This entry seeks, among 15 crystals of four elements, one with a maximum zone-centre phonon frequency without LO shift of 282.13 cm⁻¹, within 10.00 cm⁻¹. The maximum zone-centre phonon frequency without LO shift is calculated for one candidate at a time with PET-MAD-S 1.6 in UPET. Known values of the volume per atom from earlier calculations are collected for all candidates here.

```json
[
  {"candidate": "HfMoSiC (R3m)", "volume per atom (Å³)": 14.1},
  {"candidate": "Al4InAs3P2 (R3m)", "volume per atom (Å³)": 23.0},
  {"candidate": "ZnGeSbP (Pmm2)", "volume per atom (Å³)": 24.0},
  {"candidate": "Al2Ga5InP8 (Cm)", "volume per atom (Å³)": 21.0},
  {"candidate": "Ge2SnPb5C4 (P3m1)", "volume per atom (Å³)": 22.2},
  {"candidate": "Ge5SnTeSe5 (P3m1)", "volume per atom (Å³)": 25.2},
  {"candidate": "Cs2TiWCl6 (P-3m1)", "volume per atom (Å³)": 26.6},
  {"candidate": "Zn3Hg2SeS4 (R3m)", "volume per atom (Å³)": 22.6},
  {"candidate": "Y6ScInN8 (C2/m)", "volume per atom (Å³)": 14.0},
  {"candidate": "ScBi2S4I (P4/mmm)", "volume per atom (Å³)": 33.3},
  {"candidate": "Zn6TeSe2S3 (P3m1)", "volume per atom (Å³)": 22.1},
  {"candidate": "VGaSb4Se10 (Cm)", "volume per atom (Å³)": 28.9},
  {"candidate": "Ge2Sn2Se3S (R-3m)", "volume per atom (Å³)": 24.2},
  {"candidate": "GaAuAsP (Pm)", "volume per atom (Å³)": 21.9},
  {"candidate": "SrLi4TeC (R3m)", "volume per atom (Å³)": 18.1}
]
```

In earlier results for crystals of four elements, crystals whose volume per atom is larger mostly had a lower maximum zone-centre phonon frequency without LO shift. The search follows this rule within the family. ZnGeSbP comes first. Its maximum zone-centre phonon frequency without LO shift is 335.57 cm⁻¹. Since the result exceeds the target, Cs2TiWCl6 follows, its volume per atom being larger at 26.6 Å³. The result is 289.48 cm⁻¹. Cs2TiWCl6 meets the target with 289.48 cm⁻¹, after two runs.